At which share of Hg replaced by Mg does the volume per atom of Hg2GeSe4 (I-4) come to 27.0 Å³, within 0.1 Å³? We answer this with PBE calculations in VASP 6.6.1. Calculations are available only at 0, 25, 50, 75 and 100 %.

At 0 %, the first calculation yields 28.3 Å³. At the extreme setting the first result was too high, which leaves settings on one side only. The next run, at 50 %, gave 27.6 Å³. From the last two runs, a linear estimate puts the target at about 93 %. The closest available setting is 100 %, which gives 27.0 Å³. The target of 27.0 Å³ is thus met within the tolerance, and the search stops here.

The following table summarizes all runs in the order in which they were carried out.

| share replaced (%) | volume per atom (Å³) |
|---|---|
| 0 | 28.3 |
| 50 | 27.6 |
| 100 | 27.0 |